The transverse strain of MgCd4Te3Se2 (I-4m2) is to be brought to 0.438 %, within 0.060 %, by adjusting the strain along [110] under uniaxial stress. All runs use LDA in CP2K 2026.2. Calculations are available only at the following settings: -1.5, -0.75, +0.75 and +1.5 %.

A first calculation is made at −0.75 %, with the result 0.315 %. At this stage the result is too low. It is known that a crystal that is stretched in one direction usually shrinks across it. The search therefore moves to −1.5 %, where the value is 0.632 %. Between −1.5 % and −0.75 %, two neighbouring settings, the result passes through the target of 0.438 %. Neither setting, however, gives a value within the tolerance, so the search finds no match. The nearest value is 0.315 %, obtained with −0.75 %. Interpolating linearly gives an estimate of about −1.04 % for the target.